At which biaxial strain in the (0001) plane does the volume per atom of Sc2AlBiO6 (R3) reach 11.53 Å³, within 0.03 Å³? This was determined by PET-MAD-S 1.6 calculations in UPET 0.3.1. Only the following settings can be computed: -2, -1, 0, +1 and +2 %.

At -2 %, the initial calculation yields 11.27 Å³. So far the value is too low. It is known that stretching a crystal usually gives it more volume. The search therefore continues with 0 %, and the result is 11.54 Å³.

This result is close enough to the target, within the stated tolerance, and the search ends at this point. An interpolation between the runs places the exact target of 11.53 Å³ near -0.07 %.